The volume per atom of ZrHfN2 (P4/mmm) is to reach 11.804 Å³ within 0.008 Å³. The strain along [110] under uniaxial stress needed is found by calculations with PBE in GPAW. Calculations can be run at -1.5, -1, -0.5 and 0 % and at no other settings.

The first run, at 0 %, gives 11.902 Å³. The value so far is too high. Since stretching a crystal usually gives it more volume, the next setting is -0.5 %, which gives 11.863 Å³. Correct direction but too small a step. Run at -1 % gives 11.824 Å³. Right direction, not far enough. Next -1.5 %: 11.786 Å³. Neither -1.5 % nor -1 %, the two settings whose results enclose 11.804 Å³, is within tolerance. -1.5 % is closer, giving 11.786 Å³. A straight line between them places the target at approximately -1.26 %.

The runs described above, in order:

```json
[
  {"strain (%)": 0, "volume per atom (Å³)": 11.902},
  {"strain (%)": -0.5, "volume per atom (Å³)": 11.863},
  {"strain (%)": -1, "volume per atom (Å³)": 11.824},
  {"strain (%)": -1.5, "volume per atom (Å³)": 11.786}
]
```